Our task is to find the strain along [11-20] under uniaxial stress at which AlGa2N3 (P3m1) has a mean nearest-neighbour distance of 1.9130 Å, within 0.0005 Å. Calculations with PBEsol, run in VASP 6.6.1, will answer it. The choice is restricted to -3, -2, -1 and 0 %, since these are the only settings at which a run can be made.

We begin at 0 % and obtain 1.9200 Å. So far the value is too high. Physics gives a clear hint here: stretching a crystal usually moves its atoms apart. Following that hint, we move to -2 % and obtain 1.9128 Å. The search is finished, since this value is close enough to 1.9130 Å. It took two runs. An exact value of 1.9130 Å would lie, by interpolation, at about -1.94 %.